Our aim is to tune the biaxial strain in the (10-10) plane until the in-plane stress of Sc3AlInN5 (R3m) equals −3.33 GPa within 0.70 GPa, with every step computed using PET-MAD-S 1.6 in UPET 0.3.1. A run is possible at each of -1.5, -0.75, +0.75 and +1.5 %, and these are the only settings we can use.

At −1.5 %, the initial run gives a value of −7.23 GPa. The result up to this point is too low. It is known that more stretching needs more tensile stress, so the setting has to be shifted accordingly, and with −0.75 % the calculation gives −3.47 GPa. With this result inside the tolerance, the search stops, having taken two runs in total.